For ReMo (Cmm2), we look for the pressure that brings the lattice parameter a to 3.100 Å, within 0.002 Å. The runs are done with PET-OMAD-S in UPET. Runs can only be done at 0, 3, 6 and 9 GPa. Nothing in between is available.

The first run, at 0 GPa, gives 3.111 Å. The value so far is too high. Since pressure usually shortens the lattice parameters, the next run moves to 6 GPa, which gives 3.090 Å. From a linear estimate through the last two points, the target lies near 3.1 GPa. The closest available setting, 3 GPa, yields 3.101 Å. This lies within the tolerance, and the search ends.

The table lists all runs described above, in the order in which they were made.

| pressure (GPa) | a (Å) |
|---|---|
| 0 | 3.111 |
| 6 | 3.090 |
| 3 | 3.101 |